This entry searches 9 crystals of space group P-6m2 that contain carbon for one with a density of states near the Fermi level of 0.536 states/eV per atom, within 0.020 states/eV per atom. Each candidate is calculated in turn with WC in GPAW. Each crystal structure had first been relaxed with r2SCAN, and these calculations build on that. To guide the choice, the mean atomic mass is known for all candidates:

```json
[
  {"candidate": "TaAlMoC", "mean atomic mass (u)": 79},
  {"candidate": "HfTaAlC", "mean atomic mass (u)": 100},
  {"candidate": "TiAlWC", "mean atomic mass (u)": 68},
  {"candidate": "Ba2Cu2CS", "mean atomic mass (u)": 74},
  {"candidate": "TiTaAlC", "mean atomic mass (u)": 67},
  {"candidate": "TiRuWC", "mean atomic mass (u)": 86},
  {"candidate": "HfTiWC", "mean atomic mass (u)": 106},
  {"candidate": "TiTaWC", "mean atomic mass (u)": 106},
  {"candidate": "ZrTaAlC", "mean atomic mass (u)": 78}
]
```

In earlier results for crystals of space group P-6m2 that contain carbon, the ones with a higher mean atomic mass mostly had a higher density of states near the Fermi level as well. This serves as a guide for the search.

The first crystal calculated is ZrTaAlC. Its density of states near the Fermi level is 0.379 states/eV per atom. That is too low, so the next candidate has a higher mean atomic mass: TiRuWC, with 86 u. It gives 0.533 states/eV per atom. So this is the crystal in question, and the search stops after two runs.